Which of 10 crystals that contain sulfur has an effective electron mass of 0.51 mₑ, within 0.02 mₑ? The effective electron mass is calculated with PBE+rVV10L in VASP, one candidate at a time. The crystal structures were relaxed beforehand with PBE+D3(BJ). The table lists the minimum direct gap of each candidate from earlier calculations.

| candidate | structure | minimum direct gap (eV) |
|---|---|---|
| YBi2SbS6 | Cm | 1.1 |
| Sn3Se5S | R3 | 0.8 |
| Se5S | C2 | 0.7 |
| Al4Se3S | P3m1 | 2.2 |
| GaInS2 | P-6m2 | 1.0 |
| WSeS | R3m | 1.8 |
| GaIn3Se3S | P3m1 | 0.4 |
| GaTlS2 | P-6m2 | 0.3 |
| HfPtS4 | P2/m | 0.9 |
| TiSnS4 | P3m1 | 0.6 |

The choice among crystals that contain sulfur is guided by earlier results. Within crystals that contain sulfur, a larger minimum direct gap mostly comes with a larger effective electron mass. A first calculation for GaIn3Se3S yields 0.08 mₑ. The result falls short of the target. WSeS, whose minimum direct gap is larger at 1.8 eV, follows and gives 0.51 mₑ. This crystal satisfies the target, and no further candidates are needed.